Task: find the share of Te replaced by Se at which the Poisson's ratio of CaTe (rock salt) reaches 0.227, within 0.001. Each trial is an LDA calculation in CP2K. The settings that can be run are 0, 25, 50, 75 and 100 %, and nothing in between.

At 75 %, the first run gives 0.224. This is too low, and a single run does not show which way to go, so a second run is made at 25 %. It gives 0.230.

Drawing a straight line through the last two results gives an estimate of about 50 %. We run at 50 %, the nearest available setting, and get 0.227. With this, the result is within the tolerance and we stop after three runs.